## Finding the biaxial strain in the (0001) plane that gives ZnCdO2 (P3m1) a set volume per atom

Target: a volume per atom of 13.92 Å³ for ZnCdO2 (P3m1), within 0.03 Å³. Calculations with PET-MAD-S 1.6 in UPET search over biaxial strain in the (0001) plane. Only the settings 0, +1.5, +3 and +4.5 % are available for runs.

The search starts at +1.5 % and gets 14.09 Å³.

Because stretching a crystal usually gives it more volume, a value that is too high points to 0 %. That setting gives 13.90 Å³.

The result lies within tolerance, and the search is complete after two runs.